The aim is to identify, among 10 crystals that contain arsenic, a crystal whose volume per atom is 34.3 Å³ to within 0.3 Å³. Candidates are calculated one after another with SCAN using GPAW. For every candidate, the mean atomic mass is available in advance, as shown here.

| candidate | structure | mean atomic mass (u) |
|---|---|---|
| K2Be2BiAs | P-6m2 | 63 |
| CaCdAsI | P-6m2 | 89 |
| CaLiAs | P-6m2 | 41 |
| SrLiAs | P-6m2 | 56 |
| AlInAsP | Pmm2 | 62 |
| AlIn2SbAs2 | P3m1 | 88 |
| In2AsP | R3m | 84 |
| TiCoAs | half-Heusler | 61 |
| BaLiAs | P-6m2 | 73 |
| Al3InSb2As2 | Pmm2 | 74 |

For crystals that contain arsenic, earlier results indicate that mean atomic mass and volume per atom mostly rise together. Candidates with a higher mean atomic mass are therefore expected to have a larger volume per atom.

For AlInAsP, the first crystal calculated, the volume per atom is 24.0 Å³. This result is too low. A crystal with a higher mean atomic mass is therefore next. This is CaCdAsI, with a mean atomic mass of 89 u. It gives 34.4 Å³. This crystal is the one that was sought, and the search ends here.